**The minimum optical phonon frequency of crystals of space group P3_121 and the search for a given value**

The question was which of 12 crystals of space group P3_121 has a minimum optical phonon frequency of 16.0 cm⁻¹, within 3.0 cm⁻¹. The minimum optical phonon frequency had to be calculated with PBEsol in VASP 6.6.1 for one candidate at a time.

Earlier calculations provide the mean nearest-neighbour distance for all of the candidates, which I list here.

| candidate | mean nearest-neighbour distance (Å) |
|---|---|
| BeCl2 | 2.0247 |
| SnO2 | 1.9575 |
| ZrO2 | 1.9564 |
| CO2 | 1.3938 |
| AlPO4 | 1.5696 |
| S | 2.0688 |
| B2S3 | 1.8051 |
| CdTe | 2.8356 |
| CdF2 | 2.2123 |
| Ga2O3 | 1.8107 |
| Al2O3 | 1.7361 |
| B2O3 | 1.3720 |

Among crystals of space group P3_121, a larger mean nearest-neighbour distance has mostly gone together with a lower minimum optical phonon frequency in earlier results, and this guided the search.

For Ga2O3, the first candidate, the result was 76.8 cm⁻¹. This value is too high. A larger mean nearest-neighbour distance was called for, so I chose CdF2, at 2.2123 Å, which gave 50.6 cm⁻¹. The last two results, taken on a straight line, point to a mean nearest-neighbour distance of about 2.7427 Å. With 2.8356 Å, CdTe comes nearest of the remaining candidates, and its result was 14.8 cm⁻¹. This crystal is therefore the one sought, found after three runs.